Here the pressure of SnSe2 (CdI2 type) should come out at 1.13 GPa, within 0.10 GPa. The unknown is the biaxial strain in the plane normal to [001]. We search for it with r2SCAN+rVV10 runs in the unnamed plane-wave code. Bear in mind that the runs are limited to -3.68, -1.91, -1.18, -0.83, +0.13, +0.97, +1.02, +1.16, +2.44 and +3.65 %.

We start at +1.16 %. The result is -0.96 GPa. The current value is too low. It is known that stretching a crystal lowers the pressure in it. This points towards -0.83 %, which gives 0.74 GPa. On a straight line through the last two results, the target lies at about -1.287 %. At -1.18 %, the nearest available setting, we get 1.08 GPa. That is close enough to 1.13 GPa. The search stops after three runs.